Which of 9 crystals that contain ruthenium has a density of states near the Fermi level of 0.93 states/eV per atom, within 0.02 states/eV per atom? We calculate the density of states near the Fermi level for one candidate at a time, with WC in FLEUR. We did not relax the structures again. They had been relaxed with r2SCAN before.

For each candidate we already know the mean atomic mass:

| candidate | structure | mean atomic mass (u) |
|---|---|---|
| RuB2 | P6_3/mmc | 40.9 |
| RuMo3 | P2_1/m | 97.2 |
| Ba2TiRuO6 | P4/mmm | 52.0 |
| RhRu2 | Cmcm | 101.7 |
| PtRu3 | Cu3Au type | 124.6 |
| Al2CuRu | Cmme | 54.6 |
| Ta2AlRu3 | P4/mmm | 115.3 |
| AlRu3W2 | P4/mmm | 116.3 |
| PtRu5 | P-6m2 | 116.7 |

Earlier results hold a useful hint for crystals that contain ruthenium. Those with a higher mean atomic mass tend to have a higher density of states near the Fermi level. So the mean atomic mass guides the search.

First we calculate PtRu3. Its density of states near the Fermi level is 1.02 states/eV per atom. The result is too high. A crystal with a lower mean atomic mass should help. We choose Ta2AlRu3, at 115.3 u, and get 0.82 states/eV per atom. The straight line through the last two results reaches the target at a mean atomic mass of about 120.4 u, and PtRu5 (116.7 u) is closest among those left. It gives 0.92 states/eV per atom. The result is close enough to 0.93 states/eV per atom, and the search stops here.